Among 9 crystals of space group R3, one with a band gap of 1.1 eV (within 0.1 eV) is sought. Candidates are calculated one after the other with PBEsol in Quantum ESPRESSO 7.5.

For each candidate, mean nearest-neighbour distance is already known from earlier calculations and is listed here:

| candidate | mean nearest-neighbour distance (Å) |
|---|---|
| Cr3FeSi4 | 2.2839 |
| ZnCd5Te6 | 2.7376 |
| LiTaNbAgO6 | 1.9786 |
| Li2NbSbO6 | 1.9765 |
| Zr3Ge3N8 | 1.8980 |
| NiIr3Si4 | 2.4184 |
| Ca2VBO6 | 1.6903 |
| NaLiZrMoO6 | 1.9656 |
| Si7Sn | 2.3776 |

Earlier results for crystals of space group R3 indicate that those with a larger mean nearest-neighbour distance mostly have a smaller band gap, and the choice was guided by this. Starting with Li2NbSbO6, a value of 3.0 eV is found. As the result is above the target, NiIr3Si4 was chosen next for its larger mean nearest-neighbour distance (2.4184 Å). This gives 0.0 eV. A linear estimate from the last two results places the target near a mean nearest-neighbour distance of 2.2564 Å. The closest remaining candidate is Cr3FeSi4, at 2.2839 Å, which gives 0.0 eV. The value is too low. A candidate with a smaller mean nearest-neighbour distance, LiTaNbAgO6 at 1.9786 Å, was calculated next and yields 2.1 eV. No crystal meeting the criterion was identified in four runs. The required mean nearest-neighbour distance is estimated to lie between 1.9786 Å and 2.2839 Å, judging from the results obtained and the rule followed in the search. None of the candidates not yet computed has a value in that range. The best result was recorded for LiTaNbAgO6: 2.1 eV.